Which of 12 crystals of space group P-6m2 has a maximum zone-centre phonon frequency without LO shift of 461 cm⁻¹, within 10 cm⁻¹? The maximum zone-centre phonon frequency without LO shift is calculated with PET-MAD-S 1.6 in UPET, one candidate at a time. Values of bulk modulus from earlier calculations are available for all candidates and are shown in the following table.

| candidate | bulk modulus (GPa) |
|---|---|
| KSn2AsBr2 | 31 |
| SiGe | 77 |
| Ti4AlSbC2 | 138 |
| TaNb2C3 | 243 |
| TiNbCN | 198 |
| Zr2W3N5 | 257 |
| Al6CuIr | 119 |
| Sr2Y2P2C | 55 |
| Ti4InSnC2 | 122 |
| Ba2Hf2P3F3 | 19 |
| Ba2Li2CS | 40 |
| WMo3N4 | 275 |

The search draws on a trend seen earlier for crystals of space group P-6m2: a higher bulk modulus mostly comes with a higher maximum zone-centre phonon frequency without LO shift.

We start with TiNbCN: 635 cm⁻¹.

Too high. Next is SiGe, whose bulk modulus is lower at 77 GPa. Result: 467 cm⁻¹.

With this result the crystal in question is found, after two runs.